Which biaxial strain in the (001) plane gives B2SbAs (P-4m2) the right band gap

We want to find the biaxial strain in the (001) plane at which B2SbAs (P-4m2) has a band gap of 0.471 eV, give or take 0.010 eV. To get there, we run PBEsol in Quantum ESPRESSO 7.5. The runs are limited to -2.25, -1.5, -0.75 and 0 %, with nothing in between.

First try: 0 %, which gives 0.743 eV. Here the first run already used the outermost setting and landed too high. With only one side left to try, we take −0.75 %, and the result is 0.662 eV. From a straight line through the last two runs, the target should be around −2.52 %. We run at −2.25 %, the nearest available setting, and get 0.469 eV. That's within the tolerance of the target, so we can stop here.